Matching a target work function within a set of films with (100) faces that contain oxygen

Calculations with PBE in Quantum ESPRESSO, performed for one candidate at a time, were used to find which of 13 films with (100) faces that contain oxygen has a work function of 5.8 eV, within 0.1 eV. For each candidate, the table below lists the mean nearest-neighbour distance from earlier calculations.

```
candidate	crystal structure	film	mean nearest-neighbour distance (Å)
V2SeO3(100)	–	9 Å, Se at the surface	1.9437
Sr4Sb2O(100)	I4/mmm	12.5 Å	2.8521
Mg3Zn2O5(100)	C2/m	4.4 Å	1.8959
RuWO4(100)	Cmmm	6.8 Å	1.8987
NbO2(100)	C2/m	12.4 Å	1.9253
TiVO4(100)	Cmmm	9.8 Å	1.8676
VO2(100)	rutile	6.9 Å	1.8395
Sr2CuO3(100)	Immm	5.3 Å	2.0805
La2CuO4(100)	I4/mmm	6.0 Å	2.1570
Co3NiPd2O6(100)	C2/m	14.2 Å	1.8931
Sr2TiNbO6(100)	I4/m	8.5 Å	2.0513
Ti3SeO5(100)	–	14 Å, Se at the surface	1.9890
MoO2(100)	P4_2/mnm	11.7 Å	1.9767
```

Guided by earlier results for films with (100) faces that contain oxygen, candidates were chosen on the basis that a larger mean nearest-neighbour distance mostly goes with a smaller work function among them.

Starting with Sr2TiNbO6(100), we obtain a work function of 3.0 eV. Next, VO2(100) was chosen for its smaller mean nearest-neighbour distance of 1.8395 Å, since the previous value was too low. It yields 5.8 eV. This value for VO2(100), 5.8 eV, meets the target, completing the search.